The aim is to find the pressure at which the density of TiHgSbN (P3m1) comes to 7.251 g/cm³, within 0.050 g/cm³, using CHGNet 0.3.0 calculations in the chgnet package. The accessible settings are limited to 0, 2, 4 and 6 GPa, and no intermediate values can be run.

At 0 GPa, the first run gives 6.620 g/cm³. Physically, pressure raises the density. The value so far being too low, the next run uses 2 GPa and produces 6.875 g/cm³. The last step went the right way but not far enough, so the next run is at 4 GPa, further on. It gives 7.148 g/cm³. Right direction, but not far enough yet. At 6 GPa, further along, the result is 7.382 g/cm³. No setting meets the tolerance. The target of 7.251 g/cm³ lies between the results for 4 GPa and 6 GPa, which are neighbouring settings, but neither result is close enough. The closest is 4 GPa, with 7.148 g/cm³. A straight line between the two results reaches the target at about 4.9 GPa.